For VMoS4 (P-6m2), the maximum atomic spin moment depends on biaxial strain in the (0001) plane. The aim is a value of 0.56 μB, within 0.01 μB. The calculations are done with PBE+D3(BJ) in the unnamed plane-wave code. The settings at which a calculation may be performed are restricted to -3.6, -2.4, -1.2 and 0 %.

The search begins at 0 %. There the value is 0.61 μB.

The first run used a setting at one end of the range. Its result was too high. Only settings on one side remain. The next run uses -1.2 %. It gives 0.56 μB.

This result is within the tolerance. In total the search used two runs.